Which shear strain between [0001] and [1-100] gives Ga5AsP4 (R3m) the wanted band gap

The aim is to find the shear strain between [0001] and [1-100] at which the band gap of Ga5AsP4 (R3m) comes to 1.250 eV, within 0.002 eV, using PBEsol calculations in SIESTA 5.4.2. Calculations can be carried out only at the following settings: 0, +1.5, +3 and +4.5 %.

Starting at 0 %, the result is 1.256 eV. With the first run at the end of the available range and its result too high, all remaining candidates lie on one side. +3 % is tried next and gives 1.198 eV.

The results at 0 % and +3 % lie on either side of the target. A run at +1.5 %, between them, gives 1.250 eV. Here the result falls within the tolerance, which concludes the search.